## Tuning the minimum direct gap of Ta2O5 (Pmmn) by biaxial strain in the (100) plane

The aim is to find the biaxial strain in the (100) plane that brings the minimum direct gap of Ta2O5 (Pmmn) to 3.017 eV within 0.008 eV, using PBEsol calculations performed in VASP. The available runs are restricted to the settings -1.5, 0, +1.5 and +3 %.

The search starts at 0 %, where the result is 2.731 eV. As the value is too low and its dependence on the setting is not yet known, the next run is placed at -1.5 %. It gives 2.632 eV.

The last two results, joined by a straight line, reach the target at roughly +4.3 %. At +3 %, the nearest available setting, the result is 3.016 eV. The result agrees with the target of 3.017 eV within the tolerance, so no further run is needed.